# Identifying a crystal with the required minimum direct gap among crystals that contain chlorine

Calculations with BLYP+D3 in SIESTA are carried out on 8 crystals that contain chlorine, one at a time, to find one with a minimum direct gap of 6.0 eV, within 0.2 eV.

Earlier calculations provide the formation energy for every candidate, as summarised in the following table.

| candidate | structure | formation energy (eV/atom) |
|---|---|---|
| CdHgCl4 | C2/m | -1.27 |
| Ca4ClF7 | Pm | -4.05 |
| ZnCdCl4 | C2/m | -1.47 |
| Cs2Au2I3Cl3 | Fmm2 | -1.25 |
| K2Au2I3Cl3 | Fmm2 | -1.06 |
| MgCdCl4 | C2/m | -1.93 |
| Rb2Au2I3Cl3 | Fmm2 | -1.15 |
| Ba4ClF7 | Pm | -4.05 |

In earlier results for crystals that contain chlorine, those with a higher formation energy have mostly shown a smaller minimum direct gap. The search makes use of this relation when selecting candidates.

For CdHgCl4, the first crystal considered, the calculation gives 2.8 eV.

Since the result falls short of the target, the next candidate should have a lower formation energy. MgCdCl4, at -1.93 eV/atom, is selected and yields 3.9 eV.

As the result is too low, a candidate with a lower formation energy is taken next. For Ca4ClF7 (-4.05 eV/atom), the calculation gives 6.0 eV.

This crystal is therefore the one sought, and the search ends after three runs.